# Which share of Li replaced by Na gives the wanted band gap for Li2O (antifluorite)

I look for the share of Li replaced by Na that gives Li2O (antifluorite) a band gap of 2.05 eV, within 0.08 eV. Method: LDA (VWN), run in FLEUR. Before computing the values, I relaxed the structures with PBE. Only 0, 12.5, 62.5, 87.5 and 100 % can be computed, so I stay with those.

At 12.5 % the result is 4.40 eV.

Too high. One run does not show which way to go, so I try 0 %. It gives 4.80 eV.

From a straight line through the last two runs: about 86 %. Next run at 87.5 %, the closest I can use. Result: 2.01 eV.

That is within the tolerance, so I stop here.